For Al2AsN (Cm), a minimum direct gap of 2.43 eV is wanted, within 0.10 eV. The thickness of a film with (010) faces that gives it is found from LDA calculations in CP2K 2026.2. A separate method, r2SCAN, was used earlier to relax the structures. Runs are possible only at 3.6, 5.4, 7.1 and 8.9 Å.

The starting point is 8.9 Å. There, 0.48 eV is found. Too low a value was returned by the first run. That run had been made at an extreme setting. For this reason the remaining candidates all lie on one side, and 7.1 Å is taken next. The result is 0.52 eV. Moving on in the same direction, 5.4 Å is tried. It gives 1.12 eV. The direction was right, but the step was too short. The next run is made at 3.6 Å. The result is 2.43 eV. The tolerance is met, so no further runs are needed.